What strain along [100] under uniaxial stress puts the mean nearest-neighbour distance of W2Mo (Fmmm) at 2.759 Å? Within 0.001 Å is good enough. We try settings one by one with PBE in VASP. The choices are -3, -1.5, 0, +1.5 and +3 %. Those are the only settings we can run.

First run: 0 %. Result: 2.745 Å.

Right now we are too low. Here is the physics: stretching a crystal usually moves its atoms apart. That points to +1.5 %. The result is 2.752 Å.

Put a straight line through those two points. The target sits at roughly +3.0 %. We run +3 %, the nearest setting, and get 2.759 Å.

That is within the tolerance. We stop here.